Problem: which of 12 crystals that contain bismuth has a Debye temperature of 121.73 K within 10.00 K? The Debye temperature is calculated one candidate at a time with PET-MAD-S 1.6 in UPET 0.3.1. The table lists the mean nearest-neighbour distance of each candidate as obtained in earlier calculations.

\begin{tabular}{lr}
\hline
candidate & mean nearest-neighbour distance (Å) \\
\hline
Al2InBi2As (Cm) & 2.61 \\
LiBi (P4/mmm) & 3.19 \\
CaHgBi (half-Heusler) & 3.10 \\
AlInBiP (R3m) & 2.60 \\
AlInBi2 (R3m) & 2.80 \\
Ag9AuBi2 (Cmmm) & 2.93 \\
Cs3BiAs2F18 (P-3) & 1.99 \\
Ga3BiN4 (Pm) & 1.98 \\
Sn2Bi2Te5 (Cm) & 3.02 \\
Na2VBiO6 (R3) & 1.99 \\
Mg4Bi2O9 (P-3c1) & 2.06 \\
ScInBiN3 (I4mm) & 2.28 \\
\hline
\end{tabular}

The choice is guided by earlier results for crystals that contain bismuth, in which a larger mean nearest-neighbour distance was mostly accompanied by a lower Debye temperature.

Calculation begins with CaHgBi, which gives 61.09 K.

The result falls short of the target. The next candidate has a smaller mean nearest-neighbour distance: AlInBi2 (2.80 Å), giving 181.52 K.

A straight line through the last two results puts the target at a mean nearest-neighbour distance of about 2.95 Å. Of the crystals left, Ag9AuBi2 comes nearest, with 2.93 Å, and gives 157.34 K.

The result exceeds the target. The next candidate has a larger mean nearest-neighbour distance: Sn2Bi2Te5 (3.02 Å), giving 144.30 K.

Outcome after four runs: no match. Expected range of mean nearest-neighbour distance, from the results and the search rule: 3.02 Å to 3.10 Å. Untried candidates in this range: none. Closest result: Sn2Bi2Te5, at 144.30 K.